For ZrMoN2 (P-3m1), the uniaxial stress should reach -7.92 GPa, within 0.80 GPa. The task is to find the strain along [1-100] under uniaxial stress at which this happens. Each run is an LDA calculation in SIESTA 5.4.2. The calculations can only be done at -2, -1, +1 and +2 %.

The first run, at +1 %, gives 3.95 GPa.
So far the result is too high. Since more stretching needs more tensile stress, the next setting should be -2 %. The run with -2 % gives -8.05 GPa.
This value is close enough to -7.92 GPa. No further runs are needed.
Between the runs, an interpolation puts exactly -7.92 GPa at about -1.97 %.